**Among crystals that contain tungsten: a crystal with a specified formation energy**

Target: a formation energy of 0.829 eV/atom, within 0.030 eV/atom, among 12 crystals that contain tungsten. Each candidate is calculated in turn using PBE in VASP.

The mean nearest-neighbour distance of each candidate, from earlier calculations, is listed below.

| candidate | mean nearest-neighbour distance (Å) |
|---|---|
| Hf3Ga2W3 (R32) | 2.6709 |
| Zr3Zn4W3 (Amm2) | 2.5391 |
| ReWP4 (Cm) | 2.2737 |
| TiVW (Imma) | 2.7050 |
| ZrTi2WSi4 (Pm) | 2.5058 |
| HfWCN (P4/mmm) | 2.2117 |
| Ag3W (I4/mmm) | 2.8458 |
| HfWSe8 (P422) | 2.5944 |
| WMoO6 (P4/nmm) | 1.8231 |
| AlW2N (P6_3/mmc) | 2.3440 |
| TaNb2WC2 (P3m1) | 2.1721 |
| PdWGe2 (P2_1) | 2.5665 |

The choice is guided by earlier results for crystals that contain tungsten: where the mean nearest-neighbour distance is larger, the formation energy is mostly higher too.

First comes Hf3Ga2W3. Its formation energy is 0.023 eV/atom. That is too low. The next candidate has a larger mean nearest-neighbour distance: Ag3W (2.8458 Å), which gives 0.848 eV/atom. Close enough to 0.829 eV/atom, so this crystal is the one looked for.